The question here is what biaxial strain in the (0001) plane brings the minimum direct gap of GaBN2 (P3m1) to 3.10 eV, within 0.01 eV. Runs with PBEsol in VASP 6.6.1 are used to find it. Within this data set, results can only be looked up at -2, -1, 0, +1 and +2 %.

The first setting tried is +1 %, and the result is 3.36 eV.

The result lies above the target. To learn which way to go, a second run is made at 0 %, giving 3.32 eV.

Moving further in the same direction, the run at -1 % gives 3.23 eV.

Following a straight line through the two most recent runs, the target would be met at roughly -2.4 %. At -2 %, the nearest setting, the result is 3.10 eV.

Since this falls within the tolerance, the search is complete.